Finding a crystal with a chosen minimum direct gap among crystals that contain lead

Out of 11 crystals that contain lead, we look for one with a minimum direct gap of 2.41 eV, within 0.08 eV, and compute the minimum direct gap one candidate at a time with PBE in VASP 6.6.1.

From earlier calculations we already have the mean nearest-neighbour distance of each candidate, and we put them in a table.

<table>
<tr><th>candidate</th><th>mean nearest-neighbour distance (Å)</th></tr>
<tr><td>Cd3Pb2TeSe4 (Cm)</td><td>2.7469</td></tr>
<tr><td>ZnHgPb6Te8 (P2/m)</td><td>2.9531</td></tr>
<tr><td>Zn5PbTe5Se (P3m1)</td><td>2.6713</td></tr>
<tr><td>Cs2ZnPbBr6 (I4/m)</td><td>2.9298</td></tr>
<tr><td>SrZr2PbO6 (Pmm2)</td><td>2.1623</td></tr>
<tr><td>SrHgPbSe3 (P-6)</td><td>2.9170</td></tr>
<tr><td>ZrTiPb2O6 (I4/m)</td><td>2.1374</td></tr>
<tr><td>ZrSnPb2O6 (Fm-3m)</td><td>2.2434</td></tr>
<tr><td>TiPbS3 (Amm2)</td><td>2.3769</td></tr>
<tr><td>HfTiPb2O6 (Fm-3m)</td><td>2.1631</td></tr>
<tr><td>Si4GePbN8 (Pm)</td><td>1.7798</td></tr>
</table>

Among crystals that contain lead, a larger mean nearest-neighbour distance mostly goes with a smaller minimum direct gap, judging by earlier results. That guides our choice here.

We start with SrZr2PbO6, and its minimum direct gap comes out at 3.36 eV.

That is too high, so we pick a crystal with a larger mean nearest-neighbour distance: Zn5PbTe5Se, at 2.6713 Å, which gives 0.21 eV.

A straight line through the last two results aims at a mean nearest-neighbour distance near 2.3158 Å. So we run TiPbS3, whose mean nearest-neighbour distance of 2.3769 Å is the closest left, and get 1.07 eV.

Too low. We move to a smaller mean nearest-neighbour distance and take HfTiPb2O6, whose mean nearest-neighbour distance is 2.1631 Å. It gives 2.55 eV.

Since we're above the target, we try ZrSnPb2O6, with its larger mean nearest-neighbour distance of 2.2434 Å. It gives 2.46 eV.

That is the one we want, so we stop the search after five runs.